## A target maximum zone-centre phonon frequency without LO shift among crystals that contain germanium

Question: which of 13 crystals that contain germanium has a maximum zone-centre phonon frequency without LO shift of 619 cm⁻¹, within 30 cm⁻¹? The maximum zone-centre phonon frequency without LO shift is calculated with SevenNet-0 in SevenNet 0.13.0, one candidate at a time.

Each candidate's volume per atom, as found in earlier calculations, is given in the table.

```
candidate           volume per atom (Å³)
La2AuSi3Ge3 (Amm2)                 21.91
MgGeO3 (Cm)                        11.27
Ge3SnTe3Se (Cm)                    28.64
ScRuGe2 (Heusler)                  15.81
Ti3Pt3Si2Ge (P-6)                  15.50
ZrHfGe2O8 (C222)                   12.84
CdGeCO (R3m)                       15.87
Zr3WSi2Ge2 (Pm)                    17.43
Ge2Sb2Te3S2 (Cm)                   31.53
CoPtSiGe (Pmn2_1)                  14.24
La2ZnSi3Ge3 (Amm2)                 21.26
Si3Ge3N8 (C2)                      10.62
Si3Ge3Sn4 (R3m)                    27.24
```

For crystals that contain germanium, a larger volume per atom has mostly gone with a lower maximum zone-centre phonon frequency without LO shift in earlier results, and the choice follows this.

For Ge2Sb2Te3S2, the first candidate, the maximum zone-centre phonon frequency without LO shift is 257 cm⁻¹.

To raise the result, the next crystal has a smaller volume per atom: La2ZnSi3Ge3, 21.26 Å³, giving 331 cm⁻¹.

The result is below the target. A smaller volume per atom is needed, so ZrHfGe2O8 (12.84 Å³) comes next and gives 838 cm⁻¹.

Drawing a straight line through the last two results gives a volume per atom of about 16.48 Å³. The closest remaining crystal is CdGeCO, at 15.87 Å³, with 622 cm⁻¹.

This is the crystal sought, and the search stops here after four runs.